Which strain along [001] under uniaxial stress gives Hf3TiN2 (Amm2) the right density

Here we're looking for the strain along [001] under uniaxial stress that gives Hf3TiN2 (Amm2) a density of 11.753 g/cm³, within 0.010 g/cm³. The calculations are done with PBEsol in VASP 6.6.1. We can only run it at -1.2, 0, +1.2 and +2.4 %, so those are the settings to pick from.

Our first run is at 0 %, and it comes out at 11.846 g/cm³.

So far the result is too high. The physics helps here: stretching a crystal usually lowers its density. Following that, we pick +2.4 %, which comes out at 11.672 g/cm³.

If you draw a straight line through the last two points, it reaches the target near +1.3 %. So we go to +1.2 %, the closest available, and get 11.759 g/cm³.

So we're within the tolerance, and that ends the search.